**A chosen minimum direct gap sought among crystals that contain platinum**

Calculations with HSE03 in VASP, one candidate at a time, look for a minimum direct gap of 1.324 eV within 0.060 eV among 8 crystals that contain platinum. Crystal structures relaxed with PBEsol before these calculations.

Each candidate with its mean atomic mass, known beforehand:

| candidate | mean atomic mass (u) |
|---|---|
| Cs2PtCl6 (Fm-3m) | 75 |
| TiPtGe (half-Heusler) | 105 |
| Ti2Pt2SiGe (R3m) | 98 |
| CsRbPtI6 (F-43m) | 131 |
| PdPtSe4 (P2_1/c) | 103 |
| PtSe (P4_2/m) | 137 |
| LuPtSb (half-Heusler) | 164 |
| PtAs2 (Pa-3) | 115 |

The search is guided by earlier results for crystals that contain platinum: where the mean atomic mass is higher, the minimum direct gap is mostly smaller.

1. CsRbPtI6 first. Its minimum direct gap comes out as 0.962 eV.
2. Below the target, so a lower mean atomic mass is tried next. PtAs2, at 115 u, gives 1.346 eV.

Match found after two runs: this crystal meets 1.324 eV within tolerance.